## Screening crystals that contain iodine for a target electronic permittivity

The question is which of 11 crystals that contain iodine has an electronic permittivity of 2.430, within 0.100. The electronic permittivity is calculated for one candidate at a time with PBEsol in Quantum ESPRESSO 7.5. From earlier calculations, band gap is available for every candidate and is given in the table below.

| candidate | band gap (eV) |
|---|---|
| KNa3I4 (Pm-3m) | 3.444 |
| K4I3Cl (Pm-3m) | 4.068 |
| Cs4IClF2 (P4/m) | 3.179 |
| Rb4ICl3 (Pm-3m) | 4.324 |
| BaI2 (Pnma) | 3.144 |
| Ca2BiI (P3m1) | 1.445 |
| Rb4IBr3 (Pm-3m) | 4.034 |
| Cs2TeI6 (Fm-3m) | 1.126 |
| Rb4IF3 (Pm-3m) | 4.274 |
| KI (CsCl type) | 3.317 |
| Li4H3I (Pm-3m) | 3.402 |

The choice was guided by a trend seen in earlier results for crystals that contain iodine: a larger band gap mostly comes with a lower electronic permittivity.

1. Li4H3I was calculated first and gives 4.178.
2. To bring the result down, Rb4ICl3 was tried, having a larger band gap of 4.324 eV. It gives 2.497.

The result lies within tolerance, so this is the crystal being searched for.